Matching a target band gap within a set of crystals with the cubic perovskite structure

The question addressed is which of 12 crystals with the cubic perovskite structure reaches a band gap of 3.3 eV, within 0.2 eV. The band gap is obtained candidate by candidate from HSE06 calculations in the unnamed plane-wave code. The mean atomic mass of each candidate is already known and is listed below.

```json
[
  {"candidate": "CsCaF3", "mean atomic mass (u)": 46},
  {"candidate": "RbCaF3", "mean atomic mass (u)": 37},
  {"candidate": "TlMnCl3", "mean atomic mass (u)": 73},
  {"candidate": "RbZnF3", "mean atomic mass (u)": 42},
  {"candidate": "NaCaI3", "mean atomic mass (u)": 89},
  {"candidate": "BaZrO3", "mean atomic mass (u)": 55},
  {"candidate": "PbTiO3", "mean atomic mass (u)": 61},
  {"candidate": "KMgF3", "mean atomic mass (u)": 24},
  {"candidate": "RbMnF3", "mean atomic mass (u)": 39},
  {"candidate": "CsCdF3", "mean atomic mass (u)": 60},
  {"candidate": "KZnF3", "mean atomic mass (u)": 32},
  {"candidate": "NaSrI3", "mean atomic mass (u)": 98}
]
```

Since earlier results for crystals with the cubic perovskite structure show a smaller band gap mostly where the mean atomic mass is higher, the candidates are chosen with this in view.

The first calculation, for CsCaF3, gives 9.1 eV. Since the result is too high, the search moves to a higher mean atomic mass. The candidate NaSrI3, whose mean atomic mass is 98 u, gives 3.3 eV. This crystal therefore meets the target of 3.3 eV, and the search concludes after two runs.